Here we go through 11 crystals that contain beryllium, calculating the band gap of one at a time with r2SCAN in VASP, until one reaches 0.859 eV within 0.200 eV. All calculations start from structures relaxed with PBE.

The mean atomic mass is already known for every candidate and is listed below.

```
candidate           mean atomic mass (u)
Be3Cd3Se5S (P3m1)                     66
Mg3BeO4 (Cm)                          18
Y3BePS4 (P-43m)                       48
ZnBe3O4 (Amm2)                        20
K4BeP2 (R-3m)                         32
LiBe2SiGe (P4/nmm)                    25
BeCdTeSe (P3m1)                       82
LaBeSbO (P4/nmm)                      71
Ti2MnBe (Heusler)                     40
BeSO4 (F-43m)                         18
CaTiBePb2 (P4/nmm)                   102
```

Among crystals that contain beryllium, a higher mean atomic mass has in earlier results mostly gone with a smaller band gap, and we use this to pick the next candidate.

The first candidate is Mg3BeO4, and its band gap comes out as 4.418 eV.

The result is above the target. Next is Be3Cd3Se5S, with a higher mean atomic mass of 66 u, which gives 1.410 eV.

A straight line through the last two points reaches the target at a mean atomic mass near 75 u. The best match left is LaBeSbO, with a mean atomic mass of 71 u, which gives 0.733 eV.

This crystal meets the target of 0.859 eV, so the search stops after three runs.